The aim is to identify, among 9 crystals of space group P-3m1 that contain palladium, one whose Fermi velocity equals 2.53 ×10⁵ m/s within 0.10 ×10⁵ m/s. Each candidate is calculated separately in VASP 6.6.1 using PBEsol. For each candidate, the mean nearest-neighbour distance is available from earlier work and appears in the table below.

```json
[
  {"candidate": "PdPt2", "mean nearest-neighbour distance (Å)": 2.75},
  {"candidate": "Ni2Pd", "mean nearest-neighbour distance (Å)": 2.48},
  {"candidate": "MnPdTe2", "mean nearest-neighbour distance (Å)": 2.77},
  {"candidate": "Fe2Pd", "mean nearest-neighbour distance (Å)": 2.58},
  {"candidate": "PdPtS2", "mean nearest-neighbour distance (Å)": 2.49},
  {"candidate": "PdPtSe2", "mean nearest-neighbour distance (Å)": 2.62},
  {"candidate": "AgPdSn2", "mean nearest-neighbour distance (Å)": 2.74},
  {"candidate": "Pd2Pt", "mean nearest-neighbour distance (Å)": 2.74},
  {"candidate": "PdPtTe2", "mean nearest-neighbour distance (Å)": 2.78}
]
```

Previous results for crystals of space group P-3m1 that contain palladium suggest that the Fermi velocity is mostly higher when the mean nearest-neighbour distance is larger, and the candidates are chosen accordingly. For the first candidate, PdPtTe2, the calculation yields 5.80 ×10⁵ m/s. With the value too high, PdPtSe2 is chosen next for its smaller mean nearest-neighbour distance of 2.62 Å. The calculation returns 4.74 ×10⁵ m/s. Too high, so Ni2Pd is tried next, with a smaller mean nearest-neighbour distance of 2.48 Å. Its result is 2.57 ×10⁵ m/s. This crystal therefore meets the target of 2.53 ×10⁵ m/s within the tolerance and is the one sought.